A value of the pressure is sought for which HfTiSe4 (P-4m2) has a lattice parameter a of 4.426 Å, within 0.004 Å. The lattice parameter a is calculated with PBEsol using VASP 6.6.1. Calculations are available only at the settings 0, 2, 4 and 6 GPa.

At 0 GPa, a value of 4.481 Å is obtained.

So far the value is too high. It is known that pressure usually shortens the lattice parameters, and the search is therefore moved to 2 GPa, where 4.452 Å results.

From a straight line through the two latest points, the target is expected at about 3.8 GPa. A run at 4 GPa, the nearest possible setting, gives 4.424 Å.

With this result inside the tolerance, the search is complete after three runs.